This section follows a search for the strain along [001] under uniaxial stress that brings the mean nearest-neighbour distance of Ca3Al2N4 (C2/c) to 2.093 Å, with a tolerance of 0.001 Å, based on PBE runs in VASP. Runs are available at -2, -1, 0, +1 and +2 % and at no other settings, which means the setting in question can only be one of these.

At -2 %, the first value obtained is 2.088 Å. It is known that stretching a crystal usually moves its atoms apart. With the current value too low, this pointed the search toward -1 %, and the run there gave 2.093 Å. This satisfies the tolerance, and the search is complete.